**Search over the strain along [100] under uniaxial stress for a target volume per atom of HfO2 (Pca2_1)**

For HfO2 (Pca2_1), the strain along [100] under uniaxial stress giving a volume per atom of 11.077 Å³ (within 0.004 Å³) is determined by a series of PBEsol runs in the unnamed plane-wave code. No settings other than -0.5, 0, +0.5 and +1 % were considered in the runs.

Starting at 0 %, a value of 11.020 Å³ is obtained.

The result is too low, and stretching a crystal usually gives it more volume. The next setting is therefore +0.5 %, for which 11.047 Å³ is obtained.

The target is estimated at about +1.06 % by a straight line through the last two points. A run at +1 %, the nearest available setting, gives 11.075 Å³.

This result lies within the tolerance, so no further runs are made.

For reference, the runs are collected below in chronological order.

```
strain (%)  volume per atom (Å³)
0                         11.020
0.5                       11.047
1                         11.075
```